The task was to set the biaxial strain in the (001) plane so that WO3 (ReO3 type) had a density of 7.10 g/cm³, within 0.01 g/cm³. Calculations with AM05 in VASP answered it. Runs were possible only at -1, -0.5, 0, +0.5 and +1 %.

At 0 %, the first run gave 6.97 g/cm³. So far the result was too low. It is known that stretching a crystal usually lowers its density. That pointed to -1 % as the next setting. The run gave 7.10 g/cm³. That met the tolerance. The search was over after two runs.